Control of the minimum direct gap of SrHfO3 (R-3) through the biaxial strain in the (0001) plane

This section finds the biaxial strain in the (0001) plane that gives SrHfO3 (R-3) a minimum direct gap of 4.354 eV, within 0.020 eV. All runs used PBEsol as implemented in VASP. Only -1, 0, +1 and +2 % are available as settings for the runs.

Starting at -1 %, we obtain 4.718 eV. The result of the first run was too high. That run used a setting at the end of the range, so only one side was left to search. With +1 %, the value was 4.493 eV.

A straight line through the last two runs points to about +2.2 %. The run at +2 %, the nearest setting, gives 4.355 eV. This meets the target within the tolerance. The search required three runs.